For GaS (R3m), the strain along [0001] under uniaxial stress is sought at which the volume per atom equals 21.1 Å³, within 0.1 Å³. Calculations with PBEsol+D3(BJ), carried out in SIESTA 5.4.2, provide the answer. It should be understood that results can be obtained solely at 0, +1.2, +2.4 and +3.6 %.

A first calculation at 0 % yields 20.5 Å³. At this stage the result is too low. It is known that stretching a crystal usually gives it more volume, and the search therefore moves to +2.4 %, where the value is 20.9 Å³.

On a linear estimate from the preceding two runs, the target should be met near +3.6 %. The next run is at +3.6 %, the nearest setting available, and gives 21.1 Å³. This result agrees with the target of 21.1 Å³ within the tolerance, and the search ends after three runs.